Screening crystals of space group R-3m for a wanted Fermi velocity

We have 12 crystals of space group R-3m and want the one whose Fermi velocity is 7.4 ×10⁵ m/s, within 0.3 ×10⁵ m/s. Each candidate gets its own LDA calculation in FLEUR MaX-R8.1, one after another. The geometries used here come from an earlier relaxation with PBE.

We already know the mean atomic mass of all the candidates:

```
candidate	mean atomic mass (u)
NiCu3	62.3
GaCd3	101.7
Ti2C	35.9
Ni2H	39.5
HfMoC2	74.6
PdPt	150.8
FePd	81.1
Cd3Pb	136.1
Ti2Si	41.3
Ti2Ge	56.1
FeRu	78.5
CoAg	83.4
```

So, going by earlier results for crystals of space group R-3m, a higher mean atomic mass mostly means a higher Fermi velocity, and that is how the candidate is chosen. The first calculation is for CoAg, and the result is 3.0 ×10⁵ m/s. Since that is too low, Cd3Pb, with a higher mean atomic mass of 136.1 u, is next. Result: 9.8 ×10⁵ m/s. The value lies above the target. A crystal with a lower mean atomic mass should help, so GaCd3 (101.7 u) is next, giving 9.2 ×10⁵ m/s. Let me sum up where we are. The rule behind the search, together with the results in hand, narrows the mean atomic mass of the crystal we need to the range from 83.4 u to 101.7 u. None of the remaining untried candidates sits inside it, so the search stops here. The closest value we saw was 9.2 ×10⁵ m/s, and it belongs to GaCd3.